### On the strain along [0001] under uniaxial stress required for a prescribed transverse strain of AlInSbN (P3m1)

Using the unnamed code at the PBE level, we search for the strain along [0001] under uniaxial stress at which the transverse strain of AlInSbN (P3m1) equals −0.56 % within 0.06 %. Calculations could be carried out only at -2, -1, +1 and +2 %.

An initial calculation at +1 % yields −0.27 %. The current value is too high. As a crystal that is stretched in one direction usually shrinks across it, the appropriate next setting is +2 %, for which the calculation returned −0.53 %. This value lies within the tolerance, and the search therefore ends after two runs.